TiVN2 (R-3m): finding the strain along [11-20] under uniaxial stress that gives the wanted Fermi velocity

At which strain along [11-20] under uniaxial stress does the Fermi velocity of TiVN2 (R-3m) reach 4.64 ×10⁵ m/s, within 0.02 ×10⁵ m/s? I answered this with MS-PBEl calculations in VASP 6.6.1. All structures come from an earlier relaxation with r2SCAN. I have -2.4, -1.2, 0, +1.2 and +2.4 % to choose from when setting up runs, and nothing in between.

At 0 % the result is 4.82 ×10⁵ m/s. The result is too high. I made a second run at -2.4 % to find the direction, and it gives 4.96 ×10⁵ m/s. The linear estimate from the last two points is about +3.1 %. I ran the closest available setting, +2.4 %, and got 4.59 ×10⁵ m/s. From a linear estimate over the last two runs, the target should be near +1.8 %. The nearest setting I can use is +1.2 %: 4.71 ×10⁵ m/s. I stopped here without a setting that works. The neighbours +1.2 % and +2.4 % give results on either side of 4.64 ×10⁵ m/s, and neither falls within the tolerance. +2.4 % comes closest with 4.59 ×10⁵ m/s. Interpolating linearly between them gives about +1.9 %.